Among 13 crystals of space group P3m1, which has a band gap of 1.79 eV? We accept a deviation of 0.07 eV. The band gap comes from RPBE calculations in SIESTA 5.4.2, one candidate at a time. All crystal structures had been relaxed with PBE before these calculations.

We already have the mean atomic mass for all candidates. The table lists it.

\begin{tabular}{lr}
\hline
candidate & mean atomic mass (u) \\
\hline
InB3N4 & 25 \\
TaNbVN3 & 61 \\
MgZn4CdO6 & 41 \\
SiC & 20 \\
Y2Al3BN6 & 29 \\
Be2Cd2HgSe5 & 84 \\
NaGaSeS & 51 \\
Al3Ga2BN6 & 26 \\
TaCoMo & 112 \\
Si5GeC6 & 24 \\
TiMoC & 52 \\
MgZn4CuO6 & 37 \\
TiCo6Si3Pb3 & 85 \\
\hline
\end{tabular}

Earlier results for crystals of space group P3m1 link the two properties: a higher mean atomic mass usually means a smaller band gap. We use this to choose.

The first calculation, for MgZn4CuO6, gives a band gap of 0.00 eV.

The value is too low. Next comes SiC, whose mean atomic mass is lower, at 20 u. It gives 1.80 eV.

This is the crystal we looked for.